For NaN3 (R-3m), we search for the pressure that yields a minimum direct gap of 4.420 eV, allowing a deviation of 0.010 eV. Each trial is a calculation with PBEsol in VASP. A run is possible at each of 0, 1.5, 3 and 6 GPa, and these are the only settings we can use.

The first run, at 3 GPa, gives 4.308 eV. Because the value falls short of the target and one point alone does not reveal the trend, we add a run at 0 GPa, which yields 4.422 eV. This lies within the tolerance of the target, so the search ends here.